We seek the pressure at which YNbO4 (P-4m2) has a change in volume per atom of −4.9 %, to within 0.3 %, and we use SCAN in VASP to find it. The setting must come from the list 5, 10, 15 and 20 GPa, as these are the only values at which a run is possible.

The first run, at 5 GPa, gives −2.5 %.

An extreme setting starts the search, and its result exceeds the target. This leaves candidates on one side only. Among them, 10 GPa comes next and gives −4.7 %.

The value falls within the tolerance, which concludes the search.